**Choosing the strain along [100] under uniaxial stress for a desired band gap in OsP2 (Pnnm)**

The target is a band gap of 0.65 eV for OsP2 (Pnnm), with a tolerance of 0.01 eV, and the setting to be varied is the strain along [100] under uniaxial stress. The calculations are done with PBEsol in CP2K. The calculations are possible at the settings -2, -1, 0, +1 and +2 % and at no others.

Starting at 0 %, the calculation returns 0.77 eV. With the value above the target and only one run available, it is not clear in which direction to proceed, so the setting is tried at -2 % as well. This gives 0.81 eV. The last step went in the wrong direction, so the next run is made on the other side, at +1 %. It gives 0.71 eV. A linear estimate from the last two points puts the target at roughly +2.8 %. The next run is therefore made at +2 %, the nearest available setting, and gives 0.65 eV. This is close enough to the target to end the search, which took four runs in total.